Target: a strain normal to the plane of 0.196 % for YSc2Al2N5 (C2/m), within 0.040 %, set by biaxial strain in the (001) plane. Runs use r2SCAN in VASP 6.6.1. The accessible settings are limited to -1, -0.5, +0.5 and +1 %.

A first run at +0.5 % yields -0.194 %. Because a crystal that is stretched in a plane usually gets thinner across it, a value that is too low calls for a move to -1 %. That setting gives 0.386 %. A linear estimate from the last two runs puts the target near -0.51 %. The closest setting available is -0.5 %, which gives 0.192 %. The result is within the tolerance, so the search stops here, after three runs.